We sought the pressure at which Bi (R-3m) had a change in volume per atom of -12.4 %, within 0.4 %, and answered the question with PBE in VASP 6.6.1. Only the settings 1.5, 3, 4.5 and 6 GPa were open to calculation.

The first run, at 4.5 GPa, gave -10.5 %. As the result lay above the target and the direction was not yet known, a second run was made at 6 GPa. This gave -12.7 %. Since the value was within the tolerance, the search concluded, having required two runs in all.